What strain along [001] under uniaxial stress brings the density of Cu3Pt (Cu3Au type) to 12.44 g/cm³, within 0.01 g/cm³? This was settled by calculations with PET-OMat-S, using UPET. Calculations are restricted to the settings -1.2, 0, +1.2 and +2.4 %, and no others can be run.

A first run was made at 0 % and gave 12.47 g/cm³. The run so far gave a value that is too high, and stretching a crystal usually lowers its density. This points towards +1.2 %, which was run next and gave 12.44 g/cm³. The target of 12.44 g/cm³ is met within the tolerance, so no further runs were needed.